The question here is which of 13 films that contain silicon has an ionisation energy of 4.46 eV, within 0.10 eV. The ionisation energy is calculated for one candidate at a time with PBE in CP2K. Values of the band gap, known from earlier calculations, are collected below for all candidates.

\begin{tabular}{lrrr}
\hline
candidate & crystal structure & film & band gap (eV) \\
\hline
TiSiO4(010) & Pmn2\_1 & 9.0 Å & 2.803 \\
SiGe(100) & Pmma & 5.9 Å, H-capped & 1.639 \\
Si2Ge2AsN3O2(100) & – & 10 Å, As at the surface & 1.337 \\
Si2Ge(100) & C2/m & 11.8 Å, H-capped & 1.113 \\
Si2Ge2SnC(010) & Cm & 3.7 Å & 0.737 \\
SiGe2(100) & C2/m & 12.0 Å, H-capped & 0.932 \\
Si2Ge3Sn(010) & Imm2 & 6.1 Å, H-capped & 0.857 \\
SiGeSn(110) & C2/m & 7.9 Å, H-capped & 1.644 \\
K2SiF6(110) & Fm-3m & 5.8 Å & 6.727 \\
SrCaAl4Si4(11-20) & – & 8 Å, Ca at the surface & 0.583 \\
Si5Ge(100) & Imm2 & 5.8 Å, H-capped & 1.533 \\
Si2GeSn(11-20) & P3m1 & 4.1 Å, H-capped & 2.798 \\
HfSiO4(100) & I-4m2 & 5.6 Å & 3.336 \\
\hline
\end{tabular}

Among films that contain silicon, a larger band gap has mostly gone with a higher ionisation energy in earlier results, and the choice of candidates follows this.

A first calculation for Si2Ge(100) yields 4.64 eV.

Next comes Si2Ge3Sn(010), chosen for its smaller band gap of 0.857 eV because the last result was too high, and it yields 4.04 eV.

Next comes SiGe2(100), chosen for its larger band gap of 0.932 eV because the last result was too low, and it yields 4.42 eV.

This crystal is therefore the one that was sought.